**Determination of the share of Si replaced by Ni at which Co3PtSi4 (R3) attains a target density of states near the Fermi level**

The aim was to find the share of Si replaced by Ni for which the density of states near the Fermi level of Co3PtSi4 (R3) equals 0.53 states/eV per atom to within 0.02 states/eV per atom. To this end, PBE calculations were run with CP2K 2026.2. The crystal structures had been relaxed beforehand with PBEsol. Runs are available at 0, 6.25, 12.5 and 25 % only.

The first run, at 0 %, gave 0.35 states/eV per atom.

A value below the target was obtained in the first run, which used a setting at one end of the range. The search is therefore continued on the one remaining side, with 12.5 %. The result is 0.54 states/eV per atom.

This lies within the tolerance, and the search is ended.

Interpolation between the runs places the exact target of 0.53 states/eV per atom at about 11.84 %.